For Ge2Sn2Se3S (Pm), the strain along [100] under uniaxial stress giving a transverse strain of 0.8 % within 0.1 % is sought by calculation (rev-vdW-DF2, VASP). Only the following settings are open for runs: -2.4, -1.2, +1.2 and +2.4 %.

At +1.2 % the first run gives -0.3 %.

Current value: too low. Since a crystal that is stretched in one direction usually shrinks across it, the next setting is -1.2 %. Result: 0.3 %.

A straight line through the last two runs reaches the target at about -3.2 %. Nearest available setting -2.4 %: 0.7 %.

That meets the target 0.8 % within tolerance. Search stopped after three runs.